Let's find which biaxial strain in the (001) plane brings the maximum zone-centre phonon frequency without LO shift of SiC (zinc blende) to 757.3 cm⁻¹, within 2.0 cm⁻¹. The calculations use PBEsol in Quantum ESPRESSO 7.5. Runs exist for 0, +1, +2 and +3 %. Those are the only settings we can pick from.

So first we try 0 %. That gives 789.0 cm⁻¹.

So the opening run was at the edge of the range, and it gave too high a value. There is no room to go further out, which means every remaining candidate is on one side. We take +1 % next and get 778.6 cm⁻¹.

A linear estimate from the last two points puts the target near +3.0 %. So we go to +3 %, the closest available setting, and get 756.0 cm⁻¹.

This result is within the tolerance, which ends the search.